This search determines the biaxial strain in the (0001) plane that brings the maximum zone-centre phonon frequency without LO shift of SiGe (wurtzite) to 378 cm⁻¹, within 2 cm⁻¹. Calculations use LDA and are performed in VASP 6.6.1. Runs are available only at the following settings: 0, +1, +2 and +3 %.

First run: setting 0 %, result 409 cm⁻¹.

The first run used a setting at one end of the available range and gave a value above the target. Only settings on one side remain. The next run uses +1 % and gives 405 cm⁻¹.

The change was in the right direction but too small. Continuing to +3 % gives 377 cm⁻¹.

The search is terminated: the tolerance is satisfied after three runs.

The exact target value of 378 cm⁻¹ lies at about +2.93 %, according to interpolation between runs.